Goal: find among 8 crystals that contain niobium one with a shear modulus of 63.07 GPa within 5.00 GPa. Candidates are calculated one after another using PET-MAD-S 1.6 in UPET.

Known formation energies from earlier calculations, listed by candidate:

| candidate | formation energy (eV/atom) |
|---|---|
| NbS (I4_1md) | -1.101 |
| TiNb3N4 (Imm2) | -1.500 |
| Nb4W3Mo (Pm) | -0.037 |
| HfNbC2 (P4/mmm) | -0.914 |
| TaNbRu6 (P4/mmm) | -0.169 |
| NbN (WC type) | -1.367 |
| ZrTaNb2N4 (R3m) | -1.317 |
| NaNbSeS (P-6m2) | -1.321 |

Among crystals that contain niobium, a higher formation energy mostly goes with a lower shear modulus. This is known from earlier results. The search uses it to pick candidates.

The search starts with TiNb3N4, which gives 214.36 GPa. The value is too high, so the search moves to a higher formation energy. Nb4W3Mo has -0.037 eV/atom, and its result is 63.43 GPa. This is the crystal the search was for. The search ends.